The band gap of H4SeC7 (Pbca) should come to 2.26 eV, within 0.02 eV. I search over the pressure, with rVV10 in VASP. I have no settings other than 0, 1, 2 and 4 GPa to work with.

First run, at 0 GPa: 2.39 eV. Since the first run sat at an extreme setting and gave too high a value, only one direction is left to search. The next run used 2 GPa. It gave 2.15 eV.

The last two points, joined by a straight line, put the target near 1.1 GPa. Closest available: 1 GPa. It gives 2.26 eV. This is close enough to 2.26 eV. The search ends after three runs.